Using PBEsol in VASP, we look for the share of Hf replaced by Ti that brings the lattice parameter c of Hf2CN (R-3m) to 15.4855 Å, with a tolerance of 0.0100 Å. The available settings are limited to 0, 7.14, 12.5 and 25 %.

Our first try is at 12.5 %, which gives 15.6703 Å.

Since the value is too high and one run shows no direction, we add a run at 25 %. It comes out at 15.4833 Å.

This is close enough to the target, and no further runs are needed.